Here's the question: at which share of Ni replaced by Fe does the mean nearest-neighbour distance of NiIBr (single layer) reach 2.667 Å, to within 0.004 Å? We answer it with MACE-MPA-0 calculations in MACE 0.3.16. Our options for the calculation are 0, 25, 50, 75 and 100 %. Any answer has to be one of these.

We start at 25 % and get 2.653 Å.

Too low, then. With a single point there's no telling which direction helps, so we try 0 % and get 2.644 Å.

If the change were linear, the target would be at about 64 %. Nearest to that is 75 %, and the run there gives 2.681 Å.

From a linear estimate based on the last two runs, the target should be near 47 %, so the next run is at 50 %, the nearest available, giving 2.664 Å.

Close enough to 2.667 Å, and the search ends after four runs.

All the runs just described are collected below, in the order they were carried out.

| share replaced (%) | mean nearest-neighbour distance (Å) |
|---|---|
| 25 | 2.653 |
| 0 | 2.644 |
| 75 | 2.681 |
| 50 | 2.664 |